The question addressed by these PBE calculations in VASP 6.6.1 is at which thickness of a film with (010) faces the density of states near the Fermi level of MgCu2O3 (Pmmn) equals 0.71 states/eV per atom, within a tolerance of 0.02 states/eV per atom. Only the settings 4.8, 9.5, 14.3 and 19 Å were available for the runs.

Starting from 9.5 Å, the first result is 0.42 states/eV per atom.

The value is below the target. Since one run alone does not indicate the direction, a second calculation follows at 4.8 Å, yielding 0.72 states/eV per atom.

The value is close enough to the target, and the search ends after two runs.